Screening crystals of space group R3m by effective hole mass

The task: among 10 crystals of space group R3m, find one with an effective hole mass of 0.143 mₑ, within 0.030 mₑ. Each candidate is calculated in turn with rev-vdW-DF2 in CP2K 2026.2. Each candidate has a known band gap. These values come from earlier calculations and are listed below.

```
candidate	band gap (eV)
Ge4Se3S	0.35
TiPbSeC	0.40
Ge4SeS3	0.43
GeSb2Se4	0.33
AuCSN	0.92
ScGeBiTe4	0.72
ZnSnS2	0.95
SrCaBr3Cl	4.07
HgPb4Te4Se	0.43
GeBi2Te4	0.35
```

Earlier results for crystals of space group R3m show a trend. Those with a larger band gap mostly have a larger effective hole mass. This guides the choice.

The first candidate is ZnSnS2. Its effective hole mass comes out at 0.512 mₑ. That is too high. So a crystal with a smaller band gap comes next: Ge4Se3S, whose band gap is 0.35 eV. It gives 0.135 mₑ. That is close enough to 0.143 mₑ. The search ends after two runs.